Goal: find the biaxial strain in the (001) plane at which the band gap of Mo4Te3SeS4 (Pm) reaches 0.75 eV, within 0.02 eV. We run r2SCAN+D3(BJ) calculations in GPAW. The only settings we can calculate are -0.5, 0, +0.5 and +1 %.

First run at 0 %: 0.86 eV.

Too high so far, and the direction is unclear from a single run. We add a run at -0.5 %: 0.89 eV.

The last step goes the wrong way. We switch to +0.5 %, on the other side, and get 0.79 eV.

The linear estimate from the last two runs points to +0.90 %. We run at +1 %, the closest setting we have, and get 0.70 eV.

Neither +0.5 % nor +1 % gives a result within the tolerance of the target value, although 0.75 eV lies between them and the two settings are neighbours. +0.5 % is closer, at 0.79 eV. Drawing a straight line between the two results, the target falls at about +0.72 %.